The aim is to find the pressure at which the density of PbTiO3 (cubic perovskite) reaches 8.41 g/cm³, within 0.02 g/cm³. Calculations with rev-vdW-DF2 in VASP are used to answer this. Only the settings 0, 2.5, 5 and 10 GPa were available for the runs.

At 0 GPa, the first calculation gives a value of 8.19 g/cm³. At this point the result is too low. It is known that pressure raises the density. This points the search toward 5 GPa, where the value is 8.41 g/cm³. This meets the target of 8.41 g/cm³: at 5 GPa, the value is 8.41 g/cm³, reached after two runs.